## Pressure as a control on the minimum direct gap of TiSnO3 (Amm2)

Calculations with PBEsol in GPAW are used to determine the pressure at which TiSnO3 (Amm2) has a minimum direct gap of 1.549 eV, to within 0.020 eV. No settings other than 0, 2.5, 5 and 10 GPa were considered in the runs.

The first run, at 0 GPa, gives 1.847 eV. A value that is too high at the very end of the range leaves only one direction open. The search accordingly moves to 5 GPa, where the result is 1.677 eV. A linear estimate from the last two results places the target near 8.8 GPa. We therefore run at 10 GPa, the closest available setting, and obtain 1.547 eV. The value falls within the tolerance, and the search stops here, having used three runs.